### Which of the crystals with the wurtzite structure has the wanted volume per atom

The task is to find, among 12 crystals with the wurtzite structure, a crystal whose volume per atom is 14.4 Å³ to within 0.7 Å³. The volume per atom is computed with LDA in Quantum ESPRESSO, one crystal after another.

For each candidate we already have the mean atomic mass, which is shown here.

```
candidate  mean atomic mass (u)
InSb                        118
GaP                          50
AlP                          29
SiGe                         50
CuSe                         71
AlSb                         74
ZrS                          62
BeTe                         68
BeO                          13
GeC                          42
GaSb                         96
CdO                          64
```

Earlier results for crystals with the wurtzite structure show that those with a higher mean atomic mass mostly have a larger volume per atom. We use this to decide which candidate to try next. The first calculation, for AlSb, gives 28.4 Å³. The value exceeds the target, so BeO, with a lower mean atomic mass of 13 u, comes next and gives 6.6 Å³. From the last two results, a linear estimate gives a mean atomic mass of about 35 u. Among the crystals not yet calculated, AlP is closest with 29 u. Its result is 20.0 Å³. The search ends here without a match. From the results so far and the rule we used to guide the search, the crystal we want should have a mean atomic mass between 13 u and 29 u, but none of the untried candidates falls in that range. The closest result was that of AlP, at 20.0 Å³.